**Searching over the biaxial strain in the (001) plane for a target band gap in BaSrZrSnO6 (F-43m)**

The task is to find the biaxial strain in the (001) plane at which BaSrZrSnO6 (F-43m) has a band gap of 4.09 eV, within 0.03 eV. The calculations are carried out with PBEsol in Quantum ESPRESSO 7.5. Calculations are possible at -1.2, 0, +1.2 and +2.4 %, but not at any setting in between.

The first run, at 0 %, gives 4.28 eV.

This lies above the target, and one point alone does not tell us which way to move. At +2.4 % we obtain 3.89 eV.

A linear estimate from the last two runs puts the target at about +1.2 %. The nearest setting we can use is +1.2 %, giving 4.08 eV.

The target of 4.09 eV is met within the tolerance, and the search ends here.